## Search over share of Nb replaced by Ta for a target lattice parameter c of NbBi (I4_1md)

Runs with PBEsol in SIESTA were carried out on NbBi (I4_1md) to find the share of Nb replaced by Ta that gives a lattice parameter c of 12.430 Å, within 0.002 Å. Calculations can be carried out only at the following settings: 0, 25, 50, 75 and 100 %.

A first run was made at 50 %, giving 12.412 Å. A second run at 25 % was needed, because the value was too low and one run alone gives no direction. It yielded 12.429 Å. The search was completed after two runs: 25 % gives 12.429 Å, which meets the target.